### Finding the biaxial strain in the (010) plane that gives BiSb3Te5Se (Cm) the volume per atom we want

This example shows how to search for the biaxial strain in the (010) plane that brings the volume per atom of BiSb3Te5Se (Cm) to 31.63 Å³, within 0.07 Å³. Each run is a PBE+D3(BJ) calculation in the unnamed code. Only the following settings are available for the runs: 0, +0.8, +1.6 and +2.4 %.

We begin at +2.4 %, which gives 32.19 Å³. At the moment the value is too high. It helps to recall that stretching a crystal usually gives it more volume. Following this, we choose +0.8 %, and the result is 31.46 Å³. The target lies between the results at +0.8 % and +2.4 %, so we try +1.6 %, which lies between them. It gives 31.82 Å³. The settings +0.8 % and +1.6 % are neighbours, and the target of 31.63 Å³ lies between their results, but neither result is within the tolerance. The closest is +0.8 %, with 31.46 Å³. A straight line between the two results would reach the target at about +1.18 %.